**Search over shear strain between [110] and [001] for a set minimum optical phonon frequency in CoSi2 (fluorite)**

The target is a minimum optical phonon frequency of 326.34 cm⁻¹ for CoSi2 (fluorite), with a tolerance of 0.90 cm⁻¹. The setting varied is shear strain between [110] and [001]. Each run is an LDA calculation in VASP 6.6.1. Only 0, +2.25, +4.5 and +6.75 % can be used as settings.

First run: 344.58 cm⁻¹ at 0 %. The search began at the end of the range. That first value was too high. So the remaining settings all lie on one side. Next comes +2.25 %, which gives 339.41 cm⁻¹. The last two points, joined by a straight line, meet the target at about +7.9 %. The closest setting on offer is +6.75 %. There the value is 326.68 cm⁻¹. This lies close enough to the target of 326.34 cm⁻¹. The search stops after three runs.